Target: an elastic constant C13 of 53.5 GPa, within 3.0 GPa, among 11 crystals that contain silver. Candidates are calculated one at a time with PET-MAD-S 1.6 in UPET.

The table below lists the formation energy of every candidate, taken from earlier calculations.

\begin{tabular}{lrr}
\hline
candidate & structure & formation energy (eV/atom) \\
\hline
LiAl2AgSe4 & I-4 & -1.007 \\
Al5AgWMo & P4/mmm & -0.067 \\
AlCuAgIr & P3m1 & -0.140 \\
AgInTe2 & I-42d & -0.379 \\
Li4AgBr5 & R-3m & -1.580 \\
AgPN2 & I-42d & -0.202 \\
CsAgClF & P4/mmm & -1.467 \\
Cs2TiAg2Se4 & P4\_2/mcm & -1.122 \\
ZnAg2SiS4 & I-4 & -0.639 \\
Ag4AsF & R-3m & -0.270 \\
AgHF2 & R-3m & -1.402 \\
\hline
\end{tabular}

For crystals that contain silver, earlier results indicate that formation energies and elastic constants C13 mostly rise together. Candidates are chosen accordingly.

The first candidate is CsAgClF, with an elastic constant C13 of 10.5 GPa.

Below target. ZnAg2SiS4, whose formation energy is higher at -0.639 eV/atom, gives 54.4 GPa.

This meets the target. Result: ZnAg2SiS4, 54.4 GPa, after two runs.